Among 11 crystals that contain zinc, the aim is one with a minimum direct gap of 1.02 eV, give or take 0.10 eV. The minimum direct gap is calculated with GLLB-SC in GPAW 26.7.0 for one candidate after another. Structural relaxation was done beforehand, with PBE.

For every candidate, the mean atomic mass is known in advance, as follows.

```
candidate  structure  mean atomic mass (u)
MgZn2CdS4       P3m1                 49.46
MgZn5S6           Cm                 45.30
MgTi2ZnO6         R3                 28.14
Zn3Te2Se      P6_3mc                 88.39
Zn3CdO4           Cm                 46.57
MgZn2SnO4      P-42m                 42.22
Ba2ZnBiSb       Ima2                134.16
ZnP2          P2_1/c                 42.44
MgZnTe2         P3m1                 86.22
ZnGa2Se4         I-4                 74.39
ZnAs            Pbca                 70.15
```

A useful pattern holds for crystals that contain zinc in earlier results: a higher mean atomic mass mostly comes with a smaller minimum direct gap. First up is MgZn2CdS4, with a result of 2.97 eV. Since the value is above the target, Zn3Te2Se follows, its mean atomic mass of 88.39 u being higher. It returns 1.07 eV. That matches the target of 1.02 eV, so this crystal is the one sought.